Here the question is which of 15 crystals of space group Pmm2 reaches a density of 5.6 g/cm³, within 0.1 g/cm³. We answer it by calculating one candidate after another with GFN1-xTB in tblite.

The table below lists the mean atomic mass of each candidate, which is already known.

```
candidate     mean atomic mass (u)
AlGaAsP                         51
GaAl3As4                        56
Si4Ge3Sn                        56
Al3GaAs2P2                      45
Si3SnC4                         31
AlGa2InSbAs3                    78
Al4AsP3                         34
Al2In2P3N                       49
Al4GaInAs4P2                    55
Al5GaAs3P3                      44
Si3GeSnC3                       39
Al3BAs2P2                       38
Ge5Sn3                          90
Al4As3P                         45
Al2GaInP4                       45
```

The choice follows a trend from earlier results for crystals of space group Pmm2: those with a higher mean atomic mass mostly have a higher density.

The first candidate is Al3BAs2P2, and its density is 3.3 g/cm³. Too low, so we pick a crystal with a higher mean atomic mass. The choice is Ge5Sn3, at 90 u, which gives 5.5 g/cm³. This crystal fits the target of 5.6 g/cm³, and the search concludes after two runs in total.